Suppose we want the volume per atom of In6SbAs3P2 (P3m1) to be 23.07 Å³, within 0.03 Å³. At which biaxial strain in the (0001) plane does this happen? We find out through calculations with PET-OMAD-S, run in UPET. Only 0, +1, +2 and +3 % are available as settings for the runs, and any answer must be chosen from among them.

The first run is made at +2 % and gives a value of 23.01 Å³. With a value that is too low, we can use what physics tells us to pick the next setting. In this case stretching a crystal usually gives it more volume, which points toward +3 %, and that setting gives 23.17 Å³. The search stops at this point because the target 23.07 Å³ falls between the results of the neighbouring settings +2 % and +3 %, and both lie outside the tolerance. The closer one is +2 %, giving 23.01 Å³. Interpolating along a straight line between the two results places the target at about +2.4 %.